The task is to find, among 9 crystals of three elements, a crystal whose band gap is 6.3 eV, within 0.2 eV. Each candidate is calculated in turn with G0W0@r2SCAN as implemented in VASP. The geometries were taken from a preceding relaxation with HSE06. The following table gives the mean atomic mass, which is known for all candidates.

```
candidate,mean atomic mass (u)
ZnGeS3 (R-3),46.8
Cd2SnO4 (Pbam),58.2
Al2BAs3 (Imm2),48.3
Ga4SbAs3 (Cmc2_1),78.2
NiWO4 (P2/c),51.1
ScGaO3 (Pmn2_1),32.5
Ga3In2As5 (Imm2),81.3
MgBe2As2 (P-3m1),38.4
Li3NbO4 (I-43m),22.2
```

Among crystals of three elements, a higher mean atomic mass has mostly gone together with a smaller band gap in earlier results, and the choice of candidates is guided by this. The search begins with ScGaO3. Its band gap is 5.3 eV. Since the result is too low, the next candidate should have a lower mean atomic mass. We choose Li3NbO4, with 22.2 u, and obtain 6.3 eV. The search thus ends with this crystal, which meets the target within the tolerance.